## Finding the biaxial strain in its plane that gives PbI2 (single layer) a set electron affinity

The electron affinity of PbI2 (single layer) depends on the biaxial strain in its plane. We look for the setting that gives 3.300 eV, within 0.010 eV. Each run uses PBE0@PBE in GPAW. Before these calculations we relax all structures with PBEsol. The runs exist for -1, 0, +1 and +2 %, and for no other settings.

We start at -1 %. The result is 3.115 eV.

With the first run placed at the extreme end of the range and its result too low, the search could only move in one direction. +1 % was therefore tried next, giving 3.302 eV.

The result is within the tolerance, so no further run is needed.

Interpolation between the runs puts exactly 3.300 eV at about +0.98 %.